The band gap of HfSiO4 (I4_1/amd) depends on the pressure, and PBE runs in GPAW 26.7.0 are used to find where it reaches 5.284 eV, within 0.020 eV. Runs are available only at the following settings: 0, 3, 6 and 12 GPa.

At 12 GPa, the first run yields 5.512 eV. With the first run at an end of the range and its value too high, only one direction is left to explore. The workflow continues with 6 GPa: 5.389 eV. Drawing a straight line through the last two results puts the target near 0.9 GPa. The next run uses 0 GPa and gives 5.247 eV. Since the runs at 0 GPa and 6 GPa bracket the target, the next run is placed at 3 GPa. The result is 5.322 eV. Between 0 GPa and 3 GPa the result passes the target of 5.284 eV, but both values stay outside the tolerance and no further setting is available. The best result is 5.247 eV, at 0 GPa. A straight line through the two results reaches the target at about 1.5 GPa.